### Setting the mean nearest-neighbour distance of GaAlAs2 (P-4m2) through the share of As replaced by P

The share of As replaced by P is sought at which the mean nearest-neighbour distance of GaAlAs2 (P-4m2) reaches 2.3690 Å, within 0.0040 Å. This is answered by calculations with r2SCAN in the unnamed code. The runs are limited to 0, 25, 50, 75 and 100 %.

At 25 %, a first value of 2.4071 Å is obtained.

The value is too high. Which way to go cannot be told from one run. A second run at 0 % gives 2.4556 Å.

The last two runs are joined by a straight line. It meets the target at about 45 %. At 50 %, the nearest setting, 2.3921 Å is found.

The target is placed at about 68 % by a straight line through the last two runs. The run at 75 %, the nearest setting, gives 2.3770 Å.

The last step went the right way, but not far enough. So 100 % is tried, further on. It gives 2.3668 Å.

The result is close enough to 2.3690 Å, and the search is complete.

Interpolated between runs, the exact value 2.3690 Å would lie at about 94.6 %.